10 films with (10-11) faces are candidates. Target ionisation energy: 6.838 eV, within 0.100 eV. Each is calculated in turn with HSE06 in VASP 6.6.1. All structures had been relaxed with PBEsol before these calculations.

Each candidate already has a calculated band gap, listed below.

| candidate | crystal structure | film | band gap (eV) |
|---|---|---|---|
| Mg3P2(10-11) | P-3m1 | 12.5 Å | 2.130 |
| Sc2O3(10-11) | R-3c | 8.8 Å | 5.032 |
| TiO2(10-11) | P6_222 | 3.9 Å | 4.275 |
| Ge(10-11) | P6_3/mmc | 10.9 Å, H-capped | 1.418 |
| Na3Sb(10-11) | P6_3/mmc | 8.3 Å | 0.822 |
| Ag6TeO6(10-11) | R-3 | 10.0 Å | 1.177 |
| SiO2(10-11) | – | 14 Å, O at the surface | 3.925 |
| Si6SeO11(10-11) | – | 14 Å, Se at the surface | 2.511 |
| TiZnO3(10-11) | R-3 | 8.4 Å | 4.445 |
| Si6SO11(10-11) | – | 14 Å, S at the surface | 2.384 |

The choice is guided by earlier results for films with (10-11) faces: where the band gap is larger, the ionisation energy is mostly higher. Beginning with Mg3P2(10-11), the result is 6.018 eV. The result is too low, so Si6SeO11(10-11) follows, its band gap larger at 2.511 eV. Result 6.824 eV. This is the crystal sought, found after two runs.